We wanted to find the biaxial strain in the (001) plane at which the minimum direct gap of Sc3Al2N5 (Immm) came to 0.91 eV, within 0.01 eV, and answered this with PBEsol calculations in VASP. The available settings were -1, -0.5, 0, +0.5 and +1 %, and no calculations were made between or beyond them.

The first run, at -0.5 %, gave 0.94 eV. As the first value was too high and its trend unknown, a second run was made at 0 %, which gave 0.97 eV.

According to a straight line through the two latest points, the target lay near -1.00 %. A run at -1 %, as close to this as possible, gave 0.91 eV. The value was within the tolerance of the target, which ended the search.